# Screening films with (11-20) faces for a target electron affinity

I looked for an electron affinity of 1.308 eV, within 0.090 eV, among 10 films with (11-20) faces. Each candidate was calculated in turn, using PBEsol in SIESTA. Before these runs, the structures were relaxed with a different method, PBE.

Here is the band gap of each candidate from earlier calculations.

```
candidate          crystal structure    film  band gap (eV)
Al3B2As3P2(11-20)                R3m   7.5 Å           0.81
CdSnS3(11-20)                    R-3   9.9 Å           1.19
Al2PN(11-20)                     R3m   3.4 Å           2.71
CsMgCl3(11-20)              P6_3/mmc   7.4 Å           5.23
YAl3N4(11-20)                   P3m1   6.5 Å           2.32
Ga2PN(11-20)                    P3m1   7.1 Å           1.06
Mg4TeSe3(11-20)                  R3m  10.8 Å           2.22
Ba2AgAuBi2(11-20)              P-6m2   5.0 Å           0.92
Ga4As3P(11-20)                   R3m   8.0 Å           1.13
MgTiO3(11-20)                    R-3   5.1 Å           3.13
```

Among films with (11-20) faces, a larger band gap mostly goes with a smaller electron affinity. That guides the choice here. First up was CdSnS3(11-20). The result was 5.151 eV. The result was above the target. So I went to a larger band gap and chose CsMgCl3(11-20) (5.23 eV). That gave 1.297 eV. That matches 1.308 eV within the tolerance. This is the one. It took two runs.